Selecting one of the films that contain silicon by its work function

Which of 9 films that contain silicon has a work function of 4.0 eV, within 0.1 eV? To answer this, we calculate the work function of one candidate after another with PBEsol in VASP 6.6.1. The mean nearest-neighbour distance of each candidate is known from earlier calculations and is listed in the following table.

| candidate | crystal structure | film | mean nearest-neighbour distance (Å) |
|---|---|---|---|
| Ru2Si(001) | Pnma | 7.4 Å | 2.421 |
| PdPtSi2(010) | P2_1/m | 7.1 Å | 2.379 |
| TiSi(100) | Cmmm | 7.2 Å | 2.615 |
| LaYNi4Si4(100) | – | 8 Å, Y at the surface | 2.375 |
| TiNbSi4(0001) | – | 9 Å, Ti at the surface | 2.562 |
| SrHfRu4Si4(010) | C2/m | 6.2 Å | 2.469 |
| TaSiC2(11-20) | R3m | 4.8 Å | 1.888 |
| PtIrSi2(100) | Pmn2_1 | 3.5 Å | 2.368 |
| BaPtSi(001) | – | 10 Å, Pt at the surface | 2.593 |

For films that contain silicon, earlier results indicate that the work function is mostly smaller where the mean nearest-neighbour distance is larger. The choice of candidate is guided accordingly.

1. For BaPtSi(001), the first candidate, the work function is found to be 3.0 eV.
2. The value lies below the target, which points to a crystal with a smaller mean nearest-neighbour distance. For PtIrSi2(100), with 2.368 Å, the result is 4.7 eV.
3. From a linear estimate based on the last two results, the target should lie at a mean nearest-neighbour distance of about 2.461 Å. The nearest candidate left is SrHfRu4Si4(010) (2.469 Å), which gives 4.3 eV.
4. A linear estimate from the last two results places the target near a mean nearest-neighbour distance of 2.545 Å. The closest remaining candidate is TiNbSi4(0001), with 2.562 Å. It yields 3.9 eV.

The value is within the tolerance of the target, and this crystal is the one sought.